Problem: at which pressure does the density of HfWSiC (R3m) reach 12.3 g/cm³, within 0.1 g/cm³? Calculations with r2SCAN in VASP 6.6.1 answer this. The setting must be one of 0, 5, 10 and 20 GPa, as no other runs are possible.

The first run, at 0 GPa, gives 11.7 g/cm³. Known from physics: pressure raises the density. With the current value too low, the search moves to 5 GPa and obtains 12.0 g/cm³.

From the last two runs, a linear estimate gives about 10.0 GPa. Of the settings available, 10 GPa is nearest: 12.3 g/cm³. The search therefore ends here, after three runs, with a result close enough to 12.3 g/cm³.